We sought the share of Ta replaced by Nb at which the formation energy of TaGe2 (P6_222) reaches −0.275 eV/atom, within 0.007 eV/atom, using MACE-MPA-0 calculations in MACE. Runs can be carried out only at 0, 33.3, 66.7 and 100 %, with no intermediate settings.

At 0 %, the initial run returns −0.232 eV/atom.

With the first run placed at one end of the range of settings and its result too high, all remaining candidates lie on a single side. Among them, 66.7 % comes next, and it gives −0.322 eV/atom.

According to a linear estimate from the last two runs, the target is reached at about 32 %. At 33.3 %, the closest available setting, we find −0.278 eV/atom.

This agrees with the target of −0.275 eV/atom within the tolerance, and the search therefore ends here.